Finding a target band gap within crystals that contain yttrium

Among 15 crystals that contain yttrium, we look for a band gap of 3.55 eV, allowing a tolerance of 0.20 eV. The band gap is computed with r2SCAN in GPAW, one candidate at a time. The crystal structures had been relaxed with PBEsol before these calculations. Each candidate's mean atomic mass is available beforehand and is shown below.

```
candidate	mean atomic mass (u)
YAuPb (half-Heusler)	164.4
LuYAl2O6 (P4/mmm)	41.4
YScO3 (P3m1)	36.4
YGa4InN6 (Cm)	47.2
Y3TaO7 (Cmme)	50.9
YAlGa2As4 (Pm)	69.4
YScSi2O7 (C2)	27.5
YNi2Ge2 (I4/mmm)	70.3
Y2GaInO6 (P-6m2)	45.8
Na3YCl6 (R-3)	37.1
YSe (rock salt)	83.9
LiYF4 (I4_1/a)	28.6
NaYNi4Si2 (P-6m2)	50.4
YCdAg2 (Heusler)	104.3
Y2O3 (R-3c)	45.2
```

In crystals that contain yttrium, as earlier results show, those with a higher mean atomic mass mostly have a smaller band gap. The search is directed accordingly.

We start with Na3YCl6, which gives 5.96 eV.

Because this is too high, the search moves to YAlGa2As4, a crystal with a higher mean atomic mass of 69.4 u. Its result is 0.60 eV.

From the last two results, a linear estimate suggests a mean atomic mass of about 51.6 u. We therefore calculate Y3TaO7, whose mean atomic mass of 50.9 u is the closest left, and obtain 2.47 eV.

The last two results define a straight line that reaches the target at a mean atomic mass of about 40.2 u. The nearest candidate still available is LuYAl2O6, with 41.4 u, and its result is 3.51 eV.

This value agrees with the target of 3.55 eV within the tolerance, so this crystal is the one looked for.